**The volume per atom across crystals that contain magnesium and the search for a match**

We searched 12 crystals that contain magnesium for a volume per atom of 7.96 Å³ (within 0.50 Å³). The volume per atom of each candidate was computed in turn with r2SCAN in VASP. For guidance we list the known mean atomic mass of each candidate:

```
candidate          mean atomic mass (u)
MgGaP2C2 (Pmm2)                      30
Mg2AuSn (F-43m)                      91
Mg3ZnO4 (P-6m2)                      25
MgAs2P2 (P2_1/c)                     47
Mg2GeSnO6 (R3)                       34
La2MgSiO6 (R-3)                      43
Mg6Te4SeS (Cm)                       64
Mg3GaN (Pm-3m)                       31
Mg2VInO6 (Cc)                        31
MgSnSeS (Pmm2)                       64
MgBe3O4 (I-42m)                      14
MgZn2Cd3O6 (P31m)                    49
```

Among crystals that contain magnesium, a higher mean atomic mass has mostly gone together with a larger volume per atom in earlier results. This trend guides which candidate we try next.

1. Calculating Mg3GaN first, we find a volume per atom of 15.37 Å³.
2. This is too high, so we turn to a crystal with a lower mean atomic mass: MgBe3O4, whose mean atomic mass is 14 u. It gives 7.95 Å³.

This meets the target of 7.96 Å³ within the tolerance, so the search ends with this crystal.